This search looks for the biaxial strain in the (100) plane that brings the mean nearest-neighbour distance of LiLa2RuO6 (P2_1/c) to 2.064 Å, with a tolerance of 0.001 Å, using PBE calculations run in VASP 6.6.1. The calculations are restricted to the following settings: -1.5, -0.75, 0, +0.75 and +1.5 %.

The initial setting is 0 %, and it gives 2.071 Å. With the value too high, the choice of the next setting follows from the fact that stretching a crystal usually moves its atoms apart. Accordingly, -0.75 % is tried next, and it yields 2.068 Å.

Drawing a straight line through the two most recent points gives roughly -1.75 % for the target. The closest setting we can use is -1.5 %, and it yields 2.064 Å. This is within the tolerance, and the search ends with three runs in total.

The complete set of runs, in order of execution, is given in the table that follows.

```
strain (%)  mean nearest-neighbour distance (Å)
0                                         2.071
-0.75                                     2.068
-1.5                                      2.064
```